A screen of sheets that contain sulfur for a chosen ionisation energy

This search looks among 9 sheets that contain sulfur for one whose ionisation energy equals 7.19 eV, within 0.02 eV. Candidates are calculated one after the other with PBE0@PBE in GPAW. The crystal structures used here were relaxed beforehand with r2SCAN.

The table below lists the band gap of each candidate, taken from earlier calculations.

```
candidate	band gap (eV)
Sn3Se4S2	2.319
ZrHf3S8	2.885
PtSnS4	2.780
GaS	3.947
InS	3.255
In2SeS	3.055
ZrHf3Se5S3	2.168
ZrHf3Se6S2	2.159
ZrHf3SeS7	2.704
```

For sheets that contain sulfur, earlier results indicate that the ionisation energy is mostly higher where the band gap is larger. The search uses this to decide which candidate to try.

1. For the first candidate, ZrHf3Se6S2, the calculation gives 6.56 eV.
2. The result is below the target. The search therefore moves to a crystal with a larger band gap, InS (3.255 eV), which gives 7.19 eV.

This crystal is the one that was looked for, so the search ends here.